For ZrHf3O8 (P-42m), the biaxial strain in the (001) plane was sought at which the mean nearest-neighbour distance equalled 2.0828 Å to within 0.0010 Å. All runs used PBE in VASP. Only the settings 0, +0.8, +1.6 and +2.4 % were available for runs.

The first run, at 0 %, gave 2.0631 Å. It was known that stretching a crystal usually moves its atoms apart. As the current value was too low, the search moved to +0.8 %, which gave 2.0709 Å. Moving further in the same direction, a run at +1.6 % yielded 2.0785 Å. A straight line through the last two runs reached the target at about +2.05 %. The nearest available setting was +2.4 %, which gave 2.0854 Å. No setting met the tolerance. The target of 2.0828 Å lay between the results for the neighbouring settings +1.6 % and +2.4 %, but neither result was close enough. The closest was +2.4 %, with 2.0854 Å. Linear interpolation between the two put the target at about +2.10 %.